The question is at which biaxial strain in the (10-10) plane the maximum zone-centre phonon frequency without LO shift of InN (wurtzite) reaches 542 cm⁻¹, within 1 cm⁻¹. I answered it with SevenNet-l3i5+D3(BJ) calculations in SevenNet 0.13.0. The settings available to me are 0, +1, +2 and +3 %, and nothing in between.

At 0 %, the first result is 567 cm⁻¹. Since the first run already used a setting at the end of the range, there was nowhere to go but back. Its value had been too high. I moved to +1 %. That run gives 559 cm⁻¹. The linear estimate from the last two runs is about +3.1 %. I used +3 %, the closest setting, and got 542 cm⁻¹. That is within the tolerance, so the search stops here.